### Finding a crystal with a given volume per atom among crystals of space group C2/m

Using PBEsol in VASP 6.6.1, we calculate the volume per atom of 11 crystals of space group C2/m one at a time until we find one that reaches 16.08 Å³ within 0.30 Å³. We already know the mean atomic mass of all the candidates, and it is given in the following table.

```
candidate,mean atomic mass (u)
NbZn2AsO7,37.3
Zr2HfCo6Si6,58.9
LaAgW2O8,61.9
Ti2V2CN,37.3
TaAs2,110.3
Ti2VCN2,31.1
TiAl5,30.5
HfSi2GeO8,36.3
Ti4ZnAu,75.6
Na3YIn2S6,48.3
Al6Ni5Pd,46.8
```

Earlier results for crystals of space group C2/m show that those with a higher mean atomic mass mostly have a larger volume per atom, and this guides our choice among the candidates.

1. Beginning with Ti2V2CN, we find a volume per atom of 11.46 Å³.
2. As the last result is too low, we pick LaAgW2O8, whose mean atomic mass of 61.9 u is higher, and find 13.62 Å³.
3. To raise the result, a candidate with a higher mean atomic mass is selected: Ti4ZnAu (75.6 u), giving 16.08 Å³.

That falls within the tolerance, so the search ends here with this crystal after three runs.